Using MACE-MPA-0 in MACE, I went through 11 crystals that contain yttrium one at a time to find one with a transverse speed of sound of 2.962 km/s, allowing 0.100 km/s. The table below lists the volume per atom of each candidate, taken from earlier calculations.

```
candidate         volume per atom (Å³)
LaYCl6 (P-3)                    26.101
YSc2AlN4 (P1)                   11.996
Y2ScSb3 (Immm)                  28.549
Y4Bi3Sb (Pm-3m)                 31.494
LaYAl2O6 (P-3m1)                12.873
YSc4AlN6 (Cm)                   11.671
YSc2Al2N5 (R3m)                 10.901
YTaWMo3 (R3m)                   18.369
YTaMo4 (F-43m)                  18.273
YMg (CsCl type)                 27.588
LaYTi2O6 (P-3m1)                13.554
```

I relied on a trend seen in earlier results for crystals that contain yttrium: a larger volume per atom mostly came with a lower transverse speed of sound.

I started with YTaMo4, which gave 2.267 km/s. That was too low, so I took a crystal with a smaller volume per atom next: LaYTi2O6, with a volume per atom of 13.554 Å³. It gave 2.985 km/s. With this crystal inside the tolerance, the search was complete after two runs.